Exercise: screening crystals that contain gallium for a chosen band gap

I look among 12 crystals that contain gallium for one with a band gap of 1.1 eV, within 0.1 eV. Each candidate is calculated separately with r2SCAN in the unnamed plane-wave code. The mean atomic mass is known for all candidates. The table below shows it.

<table>
<tr><th>candidate</th><th>structure</th><th>mean atomic mass (u)</th></tr>
<tr><td>GaAlAs2</td><td>R3m</td><td>61.6</td></tr>
<tr><td>GaN</td><td>P6_3/mmc</td><td>41.9</td></tr>
<tr><td>Ga4AsP3</td><td>P-43m</td><td>55.8</td></tr>
<tr><td>K3GaF6</td><td>Fm-3m</td><td>30.1</td></tr>
<tr><td>GaN</td><td>wurtzite</td><td>41.9</td></tr>
<tr><td>InGaZnO4</td><td>R3m</td><td>44.8</td></tr>
<tr><td>Ga2InN3</td><td>Cmc2_1</td><td>49.4</td></tr>
<tr><td>GaAsO4</td><td>P3_121</td><td>34.8</td></tr>
<tr><td>Ga3Sb</td><td>I4/mmm</td><td>82.7</td></tr>
<tr><td>Ga4SbP3</td><td>P-4m2</td><td>61.7</td></tr>
<tr><td>La3GaN4</td><td>Pm</td><td>67.8</td></tr>
<tr><td>Ga2AsP</td><td>P-4m2</td><td>61.3</td></tr>
</table>

To pick candidates, I rely on what earlier results show for crystals that contain gallium: those with a higher mean atomic mass mostly have a smaller band gap. I start with La3GaN4. The calculation gives 0.9 eV. Since the value is too low, I move to Ga4SbP3, whose mean atomic mass is lower at 61.7 u. The result is 1.1 eV. With this result I have found the crystal I was looking for.